The task is to find the biaxial strain in the (111) plane at which Sr3SbN (Pm-3m) has a mean nearest-neighbour distance of 2.783 Å, to within 0.002 Å, using calculations with PBEsol in Quantum ESPRESSO 7.5. For this task, the runs have been set up at 0, +0.8, +1.6 and +2.4 % and at no other settings.

At 0 %, where we start, the calculation gives 2.778 Å. Since the value is too low and stretching a crystal usually moves its atoms apart, there is no need to test settings on the other side. The next run, at +1.6 %, produces 2.795 Å.

Fitting a straight line through the last two runs, we expect the target at about +0.47 %, so the next run is at +0.8 %, the nearest possible setting. It gives 2.786 Å. At this point the search stops without success: the settings 0 % and +0.8 % are adjacent, their results bracket the target of 2.783 Å, and both lie outside the tolerance. The nearest result belongs to +0.8 % and is 2.786 Å. A straight line through the two points crosses the target near +0.50 %.